For Si3Ge5 (P3m1), the mean nearest-neighbour distance depends on the biaxial strain in the (0001) plane. The aim is to find the setting that gives 2.460 Å within a tolerance of 0.001 Å, and PBE calculations in GPAW are used for this. Calculations can be carried out at the following settings only: 0, +1, +2 and +3 %.

The search is begun at 0 %, where 2.438 Å is found. The next setting is fixed by the observation that stretching a crystal usually moves its atoms apart. As the present value is too low, the run is made at +2 %. It gives 2.455 Å. A straight-line estimate from the last two runs gives approximately +2.6 %. The nearest possible setting, +3 %, is taken, and a value of 2.460 Å results. The result agrees with the target within the tolerance, so the search is stopped after three runs.